Calculations with PET-OMat-S in UPET 0.3.1 were made, one candidate at a time, to find which of 11 crystals of space group I-43d had a mean nearest-neighbour distance of 1.895 Å within 0.060 Å. The candidates, with their mean atomic mass as already known:

| candidate | mean atomic mass (u) |
|---|---|
| Sr4As3 | 82.2 |
| Ge3N4 | 39.1 |
| Sr4P3 | 63.3 |
| Y2C3 | 42.8 |
| La4As3 | 111.5 |
| Si3As4 | 54.8 |
| La4Pb3 | 168.2 |
| In | 114.8 |
| Ga | 69.7 |
| Sr4Sn3 | 100.9 |
| Lu2C3 | 77.2 |

The candidates were ordered using earlier results for crystals of space group I-43d: in those, a higher mean atomic mass mostly meant a larger mean nearest-neighbour distance. The search began with Sr4As3, which gave 3.146 Å. The value was above the target. A lower mean atomic mass was needed, and Ge3N4, at 39.1 u, gave 1.863 Å. The search closed with Ge3N4, whose value of 1.863 Å met the target of 1.895 Å.